This section describes how I searched for the share of P replaced by Sb at which the density of InP (zinc blende) equals 5.670 g/cm³ within 0.040 g/cm³, with calculations at the PBEsol level in VASP 6.6.1. Only 0, 25, 50, 75 and 100 % can be used as settings.

A first run at 0 % results in 4.766 g/cm³. The value from the first run, taken at an end of the range, was too low. The settings left to try all lie on the same side of it. Of these, 25 % is next, with a result of 5.074 g/cm³.

Drawing a straight line through the two most recent results puts the target at roughly 73 %. The nearest setting I can use is 75 %. It gives 5.520 g/cm³. A straight line through the last two runs reaches the target at about 92 %. The nearest available setting is 100 %, which gives 5.661 g/cm³. The value is within the tolerance, so the search was complete after four runs.